## Searching crystals of space group Cm for a target maximum zone-centre phonon frequency without LO shift

This section identifies which of 17 crystals of space group Cm has a maximum zone-centre phonon frequency without LO shift of 790 cm⁻¹, within 20 cm⁻¹. We calculated candidates one by one with MACE-MPA-0+D3(BJ) in MACE. Earlier calculations give the bulk modulus of every candidate. These values are listed below.

```json
[
  {"candidate": "GdAlGa2O6", "bulk modulus (GPa)": 128},
  {"candidate": "Ga3In3TeSe5", "bulk modulus (GPa)": 30},
  {"candidate": "ZrHf3Se2S6", "bulk modulus (GPa)": 39},
  {"candidate": "Sn3Se5S", "bulk modulus (GPa)": 28},
  {"candidate": "Al5GaAs4P2", "bulk modulus (GPa)": 91},
  {"candidate": "Mg2Al3GaO8", "bulk modulus (GPa)": 177},
  {"candidate": "Mo3Te2Se3S", "bulk modulus (GPa)": 50},
  {"candidate": "AlGa5As6", "bulk modulus (GPa)": 77},
  {"candidate": "LiSbSe2", "bulk modulus (GPa)": 39},
  {"candidate": "ScAl2InS6", "bulk modulus (GPa)": 61},
  {"candidate": "ZrTi5N4O6", "bulk modulus (GPa)": 163},
  {"candidate": "InSb3Te3Se3", "bulk modulus (GPa)": 36},
  {"candidate": "Al8AsP7", "bulk modulus (GPa)": 102},
  {"candidate": "Zn4TeSe3", "bulk modulus (GPa)": 60},
  {"candidate": "Al2In3As5", "bulk modulus (GPa)": 66},
  {"candidate": "In6SbAsP4", "bulk modulus (GPa)": 65},
  {"candidate": "GaIn3Se4", "bulk modulus (GPa)": 28}
]
```

For crystals of space group Cm, earlier results show that the maximum zone-centre phonon frequency without LO shift is mostly higher where the bulk modulus is higher. The search made use of this.

The first candidate is Sn3Se5S. Its maximum zone-centre phonon frequency without LO shift is 275 cm⁻¹. The value is too low. The next candidate, ZrTi5N4O6, has a higher bulk modulus of 163 GPa and gives 693 cm⁻¹. The result falls short of the target. Mg2Al3GaO8, with its higher bulk modulus of 177 GPa, gives 807 cm⁻¹. This is the crystal that was sought.